Question: which of the 13 crystals of two elements has a band gap of 0.98 eV, within 0.07 eV? The band gap is calculated with PBE+D3(BJ) in VASP, one candidate at a time.

The mean atomic mass of each candidate is already known:

\begin{tabular}{lrr}
\hline
candidate & structure & mean atomic mass (u) \\
\hline
Ge3N4 & I-43d & 39 \\
AgSn3 & P-3m1 & 116 \\
InP & wurtzite & 73 \\
SiC & P6\_3/mmc & 20 \\
ZrF & R-3m & 55 \\
TeSe5 & P2 & 87 \\
CdS5 & Pmn2\_1 & 45 \\
SnO2 & P6\_3mc & 50 \\
BAs & zinc blende & 43 \\
IrS2 & CdI2 type & 85 \\
BiI & rock salt & 168 \\
Nb2O5 & Pmmn & 38 \\
NaI3 & I4/mmm & 101 \\
\hline
\end{tabular}

In earlier results for crystals of two elements, the band gap is mostly smaller where the mean atomic mass is higher. This is used to select among the candidates. The first candidate is Ge3N4. Its band gap: 1.57 eV. Since the last result is too high, the next candidate has a higher mean atomic mass: InP, at 73 u, giving 0.68 eV. Estimate (straight line, last two results): mean atomic mass of 62 u. Remaining candidate closest to it: ZrF, 55 u. Result: 0.00 eV. Result for ZrF: further from the target, against expectation from mean atomic mass. The search continues nonetheless. Since the last result is too low, the next candidate has a lower mean atomic mass: BAs, at 43 u, giving 1.17 eV. The linear estimate for the mean atomic mass is about 45 u, and of the remaining candidates CdS5 comes nearest, with 45 u. It gives 0.96 eV. CdS5 meets the target with 0.96 eV, after five runs.